The question is which of 16 crystals of space group P2_1/c has a volume per atom of 11.921 Å³, within 0.500 Å³. The volume per atom is calculated for one candidate at a time, with LDA in VASP. The mean atomic mass of all candidates is already available. It is listed below.

| candidate | mean atomic mass (u) |
|---|---|
| HfS2 | 80.9 |
| Ca2ZnWO6 | 42.5 |
| Ca2HfSnO6 | 47.3 |
| WO3 | 58.0 |
| OsSbSe | 130.3 |
| TaSeN | 91.3 |
| La2HfPbO6 | 76.0 |
| HfO2 | 70.2 |
| TaSN | 75.7 |
| HfSe2 | 112.1 |
| HfTiO4 | 48.4 |
| LaTaO4 | 64.0 |
| SrLa2HfO6 | 64.0 |
| PbSnS2 | 97.5 |
| BaSnS2 | 80.0 |
| HfWO4 | 71.1 |

Earlier results for crystals of space group P2_1/c help here. In them, mean atomic mass and volume per atom mostly increase together. The choice of candidate follows from this. The first candidate is TaSN. Its volume per atom comes out at 13.075 Å³. The value is too high. We therefore choose a crystal with a lower mean atomic mass. That crystal is HfWO4, with 71.1 u. It gives 11.574 Å³. The result lies within the tolerance. So this is the crystal sought.